Using GPAW with PBE, several runs were made to find the strain along [11-20] under uniaxial stress at which WP (WC type) has a uniaxial stress of -3.3 GPa, allowing a difference of 0.6 GPa. Only a fixed set of settings is available for the runs, namely -2, -1, +1 and +2 %.

Starting at +2 %, the calculated value is 5.3 GPa. The current result is too high. From physics it is known that more stretching needs more tensile stress. Following this, the next run used -1 % and gave -2.9 GPa. This meets the target of -3.3 GPa within the tolerance, and the search ends.